Sought: the biaxial strain in the (0001) plane at which Al2GaAs3 (P3m1) has a mean nearest-neighbour distance of 2.4465 Å, within 0.0020 Å. Calculations with PBE in VASP. Of all settings, only -2.4, -1.2, 0, +1.2 and +2.4 % can be used for runs.

Starting at 0 %, the result is 2.4827 Å. The value so far is too high. Since stretching a crystal usually moves its atoms apart, the next setting is −1.2 %, which gives 2.4653 Å. A straight line through the last two runs reaches the target at about −2.5 %. The nearest available setting, −2.4 %, gives 2.4470 Å. That matches 2.4465 Å within tolerance, and the search stops here, after three runs.